At which strain along [100] under uniaxial stress does the uniaxial stress of Si4GeSnN8 (Pm) reach -0.98 GPa, within 0.20 GPa? Calculations with PET-MAD-S 1.6+D3(BJ) in UPET 0.3.1 answer the question. Calculations are available only at -1, -0.5, +0.5 and +1 %.

The calculation at +0.5 %, the first in the series, gives 1.08 GPa.

The value found up to this point is too high. More stretching needs more tensile stress, so the search moves to -1 %, where the result is -1.95 GPa.

A linear estimate from the two latest runs gives about -0.52 %. Running at -0.5 %, the closest available setting, yields -0.94 GPa.

This meets the target of -0.98 GPa within the tolerance, which ends the search.